Among 15 crystals that contain germanium, we look for one with a band gap of 3.05 eV, within 0.20 eV, calculating each candidate separately with GLLB-SC in GPAW 26.7.0. Before these calculations, all structures were relaxed with PBEsol. Each candidate is listed here with its mean atomic mass, which needs no new calculation.

```
candidate            mean atomic mass (u)
HfSi4GeN8 (P1)                      33.97
Ge2Bi2Te3SeS (Cm)                  117.45
Si3GeO8 (Cmmm)                      23.74
TiGeO4 (Imm2)                       30.75
Zr2SiGe3N8 (Cm)                     38.61
Sr2Ca2SiGe (Pmn2_1)                 59.35
Ge3SnO8 (Immm)                      38.72
ZrGePb2N4 (Cm)                      79.29
MgGeN2 (P3m1)                       31.24
Si4GeSnO12 (C2)                     27.54
Zn4SiGeO8 (I-4)                     35.02
TiGe2O6 (C222)                      32.12
Si5GeN8 (F-43m)                     23.22
LiTaGeO5 (C2/c)                     42.56
SiGe3 (R3m)                         61.49
```

The choice here is guided by earlier results for crystals that contain germanium: a higher mean atomic mass mostly comes with a smaller band gap.

First in line is HfSi4GeN8, with a calculated value of 4.34 eV. Since the value is too high, we turn to LiTaGeO5, with a higher mean atomic mass of 42.56 u. The result is 6.53 eV. For LiTaGeO5, the result moved away from the target. This shows that the mean atomic mass is not the whole story. The search goes on from here. To bring the value down, the search moves to a higher mean atomic mass. With 79.29 u, ZrGePb2N4 is chosen, and it gives 3.19 eV. The result is close enough to 3.05 eV, so this crystal is the one the search was looking for.